## Which pressure gives W (bcc) the wanted Fermi velocity

The aim is to find the pressure at which W (bcc) has a Fermi velocity of 8.44 ×10⁵ m/s, to within 0.01 ×10⁵ m/s. Calculations use PBEsol in FLEUR. We can run the calculation at 0, 4, 8 and 12 GPa, but not at any other setting.

Starting from 0 GPa, the calculation returns 8.24 ×10⁵ m/s. Run one was made at the edge of the available settings. Its value was too low, which leaves settings on one side only. Setting 4 GPa comes next and gives 8.34 ×10⁵ m/s. Drawing a straight line through the last two points gives about 8.0 GPa. The nearest setting we can use, 8 GPa, yields 8.43 ×10⁵ m/s. With 8.43 ×10⁵ m/s at 8 GPa, the target of 8.44 ×10⁵ m/s is met after three runs.